The task is to identify, among 11 crystals that contain lead, a crystal whose effective hole mass equals 0.13 mₑ within 0.02 mₑ. Calculations are performed with rSCAN in VASP for one candidate at a time.

The following table lists the band gap of each candidate, as known from earlier calculations.

| candidate | band gap (eV) |
|---|---|
| TiSnPb2O6 (P4/mmm) | 2.1 |
| HfTiPb2O6 (R3m) | 2.9 |
| Sc2SnPbO6 (R-3) | 3.7 |
| TlPbI3 (cubic perovskite) | 1.6 |
| TaPb2BiO6 (Amm2) | 1.9 |
| ZrHfPb2Se6 (Cm) | 1.1 |
| HfTiPb2O6 (P4/mmm) | 2.0 |
| ZrTiPb2O6 (P4/mmm) | 2.0 |
| CsPbBrCl2 (P4/mmm) | 2.1 |
| BaCa2PbBiSbS (I4mm) | 0.6 |
| HfSnPb2O6 (P4mm) | 2.9 |

The choice of candidate follows a trend seen in earlier results for crystals that contain lead: where the band gap is larger, the effective hole mass is mostly larger as well.

1. For CsPbBrCl2, with which the search opens, the result is 0.20 mₑ.
2. Because the last result is too high, we move to HfTiPb2O6 (P4/mmm), whose band gap of 2.0 eV is smaller. The calculation yields 0.46 mₑ.
3. The calculation for HfTiPb2O6 (P4/mmm) does not follow the rule of thumb and leaves the value further from the target. The band gap is therefore not the sole factor, and the search continues. Since the result lies above the target, we turn to a crystal with a smaller band gap, namely TaPb2BiO6 at 1.9 eV. It gives 0.63 mₑ.
4. For TaPb2BiO6 the result departs from the target instead of approaching it, so the band gap cannot be all that matters. The search goes on from here. To bring the value down toward the target, a crystal with a smaller band gap is chosen next: TlPbI3, at 1.6 eV, which gives 0.14 mₑ.

With this value inside the tolerance, the crystal sought has been found, and the search ends after four runs.